We search for the biaxial strain in the (010) plane that brings the volume per atom of CoMoB (Pnma) to 10.437 Å³. The tolerance is 0.010 Å³. All runs use LAK in VASP. Runs are possible only at -1, -0.5, 0, +0.5 and +1 %.

The first run, at 0 %, gives 10.386 Å³. The current value is too low. The next setting follows from physics, because stretching a crystal usually gives it more volume. We choose +1 %. It yields 10.492 Å³. A straight line through the last two runs reaches the target at about +0.48 %. The nearest available setting is +0.5 %. It gives 10.437 Å³. That is within the tolerance. The search ends at +0.5 %, with 10.437 Å³, after three runs.

All runs described above are listed here in order.

\begin{tabular}{lr}
\hline
strain (\%) & volume per atom (Å³) \\
\hline
0 & 10.386 \\
1 & 10.492 \\
0.5 & 10.437 \\
\hline
\end{tabular}